## Search over pressure for a target band gap in ScAlN2 (P3m1)

Calculations with WC in Elk were run to find the pressure that brought the band gap of ScAlN2 (P3m1) to 3.071 eV within 0.008 eV. The geometries used were taken from prior relaxations with PBE. No runs could be made outside the settings 0, 3, 6 and 9 GPa.

The starting point was 6 GPa. The result was 3.188 eV.

Too high. A further run at 9 GPa was made to establish the direction and returned 3.237 eV.

A linear estimate from the last two results put the target at about −1.2 GPa. The run was made at 0 GPa, the closest setting, and gave 3.072 eV.

That value lay within the tolerance, and the search was closed.